Among 12 crystals that contain zinc, we look for a band gap of 2.8 eV, give or take 0.1 eV. The candidates are calculated one after another using WC in SIESTA. Before these calculations, all structures had been relaxed with HSE06. The table below gives the known mean atomic mass of each candidate.

| candidate | mean atomic mass (u) |
|---|---|
| Sc4ZnAs4S (R3m) | 57.70 |
| Zn2GeO4 (I-42d) | 38.20 |
| Zn2SiO4 (I-42d) | 31.83 |
| Cu2ZnSnS4 (I-4) | 54.93 |
| Mg2Zn2SeS3 (R3m) | 44.32 |
| ZnIn4As4S (R3m) | 85.64 |
| Zn4SiGeO8 (I-4) | 35.02 |
| ZnAl4As4S (R3m) | 50.51 |
| ZnSnO3 (R3c) | 46.42 |
| Zn2Cd2SeS3 (R3m) | 66.34 |
| ZnGa4As4S (R3m) | 67.60 |
| Zn2Hg2SeS3 (R3m) | 88.39 |

In earlier results for crystals that contain zinc, mean atomic mass and band gap mostly move in opposite directions: a higher mean atomic mass tends to mean a smaller band gap.

Our first calculation is for ZnGa4As4S, and it gives a band gap of 0.6 eV. Too low. We move to Zn2SiO4, whose mean atomic mass is lower at 31.83 u, and get 2.8 eV. This crystal is the one we were looking for, and the search stops here.